At which pressure does the volume per atom of Sr2ZrTiO6 (Amm2) reach 13.340 Å³, within 0.030 Å³? SevenNet-l3i5+D3(BJ) calculations in SevenNet 0.13.0 answer this. Only the settings 0, 2, 4 and 6 GPa can be computed.

A first calculation at 0 GPa returns 13.528 Å³.

The current value is too high, and pressure lowers the volume per atom. This points to 2 GPa as the next setting. It gives 13.334 Å³. This matches the target within the tolerance. The search ends here, after two runs.